The question addressed here is which biaxial strain in the (11-20) plane yields a volume per atom of 9.930 Å³ for Ti2Ta3V2C7 (R-3m), within 0.020 Å³. It is answered by PBEsol calculations in the unnamed plane-wave code. The settings accessible to the calculations are restricted to -1.5, -0.75, 0, +0.75 and +1.5 %.

The search is started at 0 %, which yields 10.043 Å³. Because stretching a crystal usually gives it more volume, and the current value is too high, the search was moved to -1.5 %. There, 9.833 Å³ was obtained. The last two runs define a straight line that meets the target near -0.81 %. The closest setting that can be used is -0.75 %, which gives 9.937 Å³. The result therefore agrees with the target of 9.930 Å³ within the tolerance, so no further runs were made. In total, three runs were required.